Among 10 crystals that contain nitrogen, find one with a minimum direct gap of 3.220 eV (tolerance 0.100 eV). Calculations: G0W0@PBEsol in VASP, one candidate per run. Geometries come from an earlier relaxation with PBE.

For all candidates the mean atomic mass is known already:

| candidate | mean atomic mass (u) |
|---|---|
| ScInN2 (P4/nmm) | 46.9 |
| AlBN2 (P3m1) | 16.5 |
| YScGaN3 (P3m1) | 40.9 |
| Ca2ZnN2 (I4/mmm) | 34.7 |
| AlB3N4 (P-43m) | 14.4 |
| Sc2InN3 (P-3m1) | 41.1 |
| Sc2InN3 (I4/mmm) | 41.1 |
| Al3InN4 (Pm) | 31.5 |
| Ga3InN4 (P3m1) | 47.5 |
| YScInN3 (P3m1) | 48.5 |

Earlier results for crystals that contain nitrogen show that a higher mean atomic mass mostly goes with a smaller minimum direct gap, which guides the choice here. First candidate AlB3N4, result 5.117 eV. Above the target. A higher mean atomic mass is tried with Al3InN4 (31.5 u), which gives 3.220 eV. It matches 3.220 eV, which ends the search after two runs.